Here's the question. We have 9 crystals that contain bismuth. Which one has a density of states near the Fermi level of 0.33 states/eV per atom, within 0.01 states/eV per atom? We calculate the density of states near the Fermi level with optB86b-vdW in VASP 6.6.1, one candidate at a time. The structures weren't relaxed with the same method. That was done beforehand with PBEsol. The table lists the mean atomic mass for each candidate. We have those numbers already.

| candidate | structure | mean atomic mass (u) |
|---|---|---|
| LiBi | P4/mmm | 108 |
| MgPbBi2 | P4/mmm | 162 |
| GaTlBi2 | P4/mmm | 173 |
| AlFeBi2O6 | P4/mmm | 60 |
| LuBi | rock salt | 192 |
| ScPb2BiS6 | Fm-3m | 86 |
| Sc2InBiN4 | P4/mmm | 59 |
| Sr2NbBiO6 | P4/mmm | 57 |
| GaBiN2 | R-3m | 77 |

We look at earlier results for crystals that contain bismuth. Those with a higher mean atomic mass mostly show a higher density of states near the Fermi level. So we choose with that in mind. First candidate: Sr2NbBiO6. Result: 0.13 states/eV per atom. Too low. So next we want a higher mean atomic mass. That's LiBi, at 108 u. It gives 0.32 states/eV per atom. This crystal fits. The search ends here.